In this example we had 13 crystals that contain selenium and wanted to find one with a band gap of 0.60 eV, within 0.07 eV. We calculated the band gap with GLLB-SC in GPAW 26.7.0, one candidate at a time. We did not relax the structures in this step. They had already been relaxed with r2SCAN+D3(BJ). The mean atomic mass of each candidate was known beforehand and is listed below.

| candidate | mean atomic mass (u) |
|---|---|
| Ga2SeS (P-3m1) | 62.6 |
| GaIn3Se4 (P3m1) | 91.3 |
| Sc2SbAsTe2Se4 (Pm) | 85.8 |
| Mo4Te2SeS5 (Cm) | 73.2 |
| ZrHf4Se10 (C2/m) | 106.3 |
| W2Te2SeS (P3m1) | 122.3 |
| GaSe (R3m) | 74.3 |
| Ga6In2Se5S3 (P3m1) | 71.2 |
| GaSe (P6_3mc) | 74.3 |
| Mo4Te6SeS (Pm) | 105.0 |
| WMoSe4 (P-6m2) | 99.3 |
| InSbTe2Se (R3m) | 114.2 |
| SiSeS (Ima2) | 46.4 |

Our choice was guided by earlier results for crystals that contain selenium. In those, a higher mean atomic mass had mostly come with a smaller band gap.

The search started with GaSe (R3m). The calculation gave 1.75 eV.

This was too high, so next we chose a crystal with a higher mean atomic mass: Mo4Te6SeS, whose mean atomic mass is 105.0 u. It gave 0.61 eV.

Since this matched the target of 0.60 eV closely enough, we had found the crystal we wanted.